# Screening crystals that contain hydrogen by minimum direct gap

Among 10 crystals that contain hydrogen, we seek one whose minimum direct gap is 1.148 eV within 0.200 eV, calculating candidates one by one with r2SCAN in VASP 6.6.1. Structural relaxation had been carried out in advance with PBE+D3(BJ). Each candidate's mean atomic mass is known from the outset and appears in the table that follows.

| candidate | structure | mean atomic mass (u) |
|---|---|---|
| MgAl2H8 | P-3m1 | 8 |
| LiAs2HO6 | R32 | 25 |
| AuBiH4O4 | P2/m | 47 |
| AsHO3 | R-3 | 25 |
| ZrP2H2O6 | P-3m1 | 23 |
| Mg2H2O3 | P-3m1 | 14 |
| HgH4C4N2Cl2 | C2/m | 27 |
| TiH2Br2 | Cmmm | 42 |
| MgH2O2 | P-3m1 | 12 |
| LiP2HO6 | R32 | 17 |

Among crystals that contain hydrogen, a higher mean atomic mass has generally gone together with a smaller minimum direct gap in earlier results. The search makes use of this.

The first candidate is Mg2H2O3, whose minimum direct gap comes out at 4.744 eV. Being too high, the result points towards a higher mean atomic mass. The choice falls on TiH2Br2 (42 u), which gives 1.075 eV. The target of 1.148 eV is reached by TiH2Br2, at 1.075 eV, after two runs in all.